The task: among 9 films with (101) faces, find one with an ionisation energy of 6.109 eV, give or take 0.200 eV. Each candidate is calculated separately with PBEsol, using VASP.

For each candidate, the band gap is known from earlier calculations and is shown in the table.

| candidate | crystal structure | film | band gap (eV) |
|---|---|---|---|
| LiMgN(101) | – | 12 Å, Li at the surface | 1.3 |
| Gd2SeO2(101) | I4/mmm | 7.3 Å | 2.0 |
| SrAlGaSe4(101) | P4/nbm | 12.0 Å | 1.8 |
| GeO2(101) | rutile | 9.7 Å | 1.7 |
| Ca4SiGe(101) | P4/mmm | 4.1 Å | 0.6 |
| TiO2(101) | P4_2/mnm | 9.9 Å | 2.1 |
| HfGeO4(101) | I4_1/a | 8.8 Å | 3.3 |
| MgF2(101) | rutile | 12.8 Å | 6.1 |
| Bi2SeO2(101) | I4/mmm | 7.4 Å | 1.7 |

Among films with (101) faces, a larger band gap has mostly gone with a higher ionisation energy in earlier results, which tells us where to look.

The first candidate is Gd2SeO2(101). Its ionisation energy comes out as 4.338 eV. This is too low, so a crystal with a larger band gap is chosen next: HfGeO4(101), with a band gap of 3.3 eV. It gives 6.246 eV. This crystal fits the target, and the search is done.